Search over pressure for a set lattice parameter c in In2Ag (I4/mmm)

The target is a lattice parameter c of 12.76 Å for In2Ag (I4/mmm), with a tolerance of 0.01 Å. The setting varied is pressure. Each run is a PBE calculation in GPAW 26.7.0. The settings that can be computed are 0, 0.5, 1, 1.5 and 2 GPa.

The first calculation is done at 0 GPa. It gives 12.87 Å. A value that is too high calls for a change of setting. It is known that pressure usually shortens the lattice parameters. This points to 1 GPa. With 1 GPa, the value is 12.79 Å. A linear estimate from the last two runs puts the target near 1.37 GPa. The run is made at 1.5 GPa, the closest available setting. The result is 12.76 Å. The result meets the target within the tolerance. No further runs are needed.